Biaxial strain in the (100) plane needed for a chosen density in HfTi2VS8 (Pmmm)

Which biaxial strain in the (100) plane brings the density of HfTi2VS8 (Pmmm) to 3.893 g/cm³ within 0.008 g/cm³? Runs with SevenNet-0 in SevenNet answer this. Calculations exist for -2, -1, 0, +1 and +2 % and for no other settings.

At 0 %, the first run gives 3.983 g/cm³. Because stretching a crystal usually lowers its density, a result that is too high calls for a move toward +2 %. That run gives 3.891 g/cm³. That is close enough to 3.893 g/cm³. The search stops after two runs.